### ZrHfTi2Si4Ge4 (C2): strain along [100] under uniaxial stress required for a specified mean nearest-neighbour distance

Calculations with CHGNet 0.3.0 in the chgnet package are used to find the strain along [100] under uniaxial stress at which ZrHfTi2Si4Ge4 (C2) has a mean nearest-neighbour distance of 2.696 Å, within 0.004 Å. Calculations can be performed at -2.4, -1.2, 0, +1.2 and +2.4 % only.

The initial run is made at 0 % and gives 2.678 Å. +1.2 % is chosen next because the value is too low and stretching a crystal usually moves its atoms apart. The calculation returns 2.696 Å. With this result inside the tolerance, the workflow finishes after two runs.